### Crystals of the CsCl type screened for a given density

It is to be determined which of 9 crystals of the CsCl type reaches a density of 6.893 g/cm³, with a tolerance of 0.300 g/cm³. The calculations are run one candidate at a time in GPAW, with PBEsol.

The mean atomic mass is already known for each candidate and is listed below.

```
candidate	mean atomic mass (u)
LiNi	32.8
AgF	63.4
WMo	139.9
InPd	110.6
NbCo	75.9
LaMg	81.6
HfCo	118.7
TlCl	119.9
TiGa	58.8
```

For crystals of the CsCl type, earlier results indicate that the density is mostly higher when the mean atomic mass is higher. This trend was applied when selecting candidates.

First, WMo is tried, giving 14.992 g/cm³.

The result is above the target. AgF, whose mean atomic mass is lower (63.4 u), is calculated next, and 8.145 g/cm³ is obtained.

Fitting a straight line to the last two results gives a mean atomic mass of about 49.4 u. So TiGa is next, at 58.8 u. Its result is 6.356 g/cm³.

Search outcome: no match. According to the guiding rule and the values computed so far, the wanted crystal should have a mean atomic mass in the range 58.8 u to 63.4 u. No candidate left untested falls within this range. The closest value, 6.356 g/cm³, was given by TiGa.